We seek the biaxial strain in the (001) plane at which SrSiO3 (cubic perovskite) has a minimum direct gap of 3.834 eV, to within 0.010 eV, and we use PBEsol in VASP 6.6.1 to find it. We can run the calculation only at -1.5, -1, -0.5 and 0 %.

A first calculation at 0 % returns 3.598 eV.
With the first run at the outermost setting and its value too low, all remaining settings lie on a single side. The calculation therefore continues with -0.5 %, which yields 3.675 eV.
The last two runs, joined by a straight line, point to roughly -1.53 %. We choose -1.5 %, the nearest available setting, and find 3.832 eV.
With this value inside the tolerance, the search stops. It takes three runs in all.